The aim of this part of the work was to locate the share of Pt replaced by Au for which the Young's modulus of Pt (fcc) equals 79.83 GPa within a tolerance of 4.00 GPa. The calculations were carried out with EAM in LAMMPS 22 Jul 2025. Since runs are possible only at 0, 12.5, 50, 75 and 100 %, the answer is restricted to these values.

Starting at 75 %, we obtain 89.03 GPa. The value is above the target, but a single point cannot reveal which way to move, so a further calculation at 12.5 % was performed. It gives 147.57 GPa. As the last step went in the wrong direction, we turned to the other side and calculated at 100 %, which gives 78.25 GPa. This is close enough to the target of 79.83 GPa to fall within the tolerance, which ended the search. Interpolation between the existing runs indicates that exactly 79.83 GPa corresponds to a setting of about 96.3 %.